To identify the biaxial strain in the (100) plane giving a density of 4.370 g/cm³ (tolerance 0.004 g/cm³) for Si3Ge3N8 (Cc), we performed PET-OMAD-S calculations in UPET at several settings. Runs are available at -1.5, -1, -0.5 and 0 % and at no other settings.

We began at 0 %, which yields 4.287 g/cm³.

Because stretching a crystal usually lowers its density, a result that is too low points towards -0.5 %. The calculation at that setting gives 4.314 g/cm³.

A straight line through the last two runs reaches the target at about -1.54 %. The nearest available setting is -1.5 %, which gives 4.372 g/cm³.

This lies within the tolerance, and the search ends here.